The task was to find, among 11 crystals of space group Cmmm that contain oxygen, one whose Young's modulus was 222.5 GPa within 4.0 GPa. Candidates were calculated one at a time with MACE-MPA-0 in MACE. The mean nearest-neighbour distance of each candidate was known from earlier calculations:

```
candidate   mean nearest-neighbour distance (Å)
TaMoO4                                     2.02
La3Al2FeO9                                 2.06
ZrGe3O8                                    1.93
TiGeO4                                     1.93
MgNb2O6                                    1.98
Ti2Sn3O10                                  2.00
Zr2HfSiO8                                  1.94
GePbO4                                     1.97
Na5In3O4                                   2.27
TaCrS2O2                                   2.16
TiTa2NbO8                                  2.01
```

The choice was guided by earlier results for crystals of space group Cmmm that contain oxygen: a larger mean nearest-neighbour distance mostly went with a lower Young's modulus.

We started with TiGeO4, which gave 279.2 GPa. Too high: the next choice was TiTa2NbO8, whose mean nearest-neighbour distance was larger at 2.01 Å. The result was 220.9 GPa. That matched the target of 222.5 GPa, so the search stopped after two runs.